### Screening films with (11-20) faces that contain silicon for a target electron affinity

For 12 films with (11-20) faces that contain silicon, the aim is to find one with an electron affinity of 4.09 eV (tolerance 0.04 eV). The electron affinity was obtained one candidate at a time, using LDA in VASP 6.6.1. All structures were relaxed with PBE before these calculations were carried out.

From earlier calculations, band gap is available for every candidate and is given in the table below.

```
candidate,crystal structure,film,band gap (eV)
Si(11-20),R-3,"11.8 Å, H-capped",0.589
SiPb(11-20),wurtzite,8.8 Å,0.284
SiGe2Sn(11-20),R3m,"8.4 Å, H-capped",0.842
Si3Sn(11-20),R3m,"6.1 Å, H-capped",1.373
ZnSiN2(11-20),P3m1,4.6 Å,1.112
TiSi3C4(11-20),P3m1,6.3 Å,1.040
Si2Sn(11-20),P-3m1,"8.3 Å, H-capped",1.163
MgSiO3(11-20),R3c,9.8 Å,3.284
Si2GeSn(11-20),P3m1,"8.2 Å, H-capped",1.279
Si2Ge(11-20),P3m1,"3.9 Å, H-capped",2.039
HfSiC2(11-20),R3m,8.3 Å,0.691
SiGe(11-20),P-3m1,"9.9 Å, H-capped",1.009
```

Earlier results for films with (11-20) faces that contain silicon indicate that those with a larger band gap mostly have a smaller electron affinity, and the choice was guided by this.

MgSiO3(11-20) was calculated first and gives 3.58 eV. The value is too low. A candidate with a smaller band gap, Si2Ge(11-20) at 2.039 eV, was calculated next and yields 3.16 eV. The rule of thumb fails for Si2Ge(11-20), whose result is further from the target. This shows that band gap is not the whole story, and the search continues. To bring the result up, Si(11-20) was tried, having a smaller band gap of 0.589 eV. It gives 4.09 eV. This is therefore the crystal that was being looked for, with the target of 4.09 eV met within tolerance.